Using LAMMPS 22 Jul 2025 with Stillinger-Weber, we search for the strain along [001] under uniaxial stress at which the mean nearest-neighbour distance of Zn2Cd3Se2S3 (Cm) equals 2.4562 Å within 0.0007 Å. The set of available settings is limited to 0, +0.75, +1.5 and +2.25 %.

We start at 0 %, which gives 2.4473 Å.

The current value is too low, and stretching a crystal usually moves its atoms apart. This points towards +0.75 %, where the result is 2.4516 Å.

A linear estimate from the last two runs puts the target at about +1.55 %. The nearest setting we can use is +1.5 %, giving 2.4563 Å.

As this falls within the tolerance, we stop the search, having made three runs in total.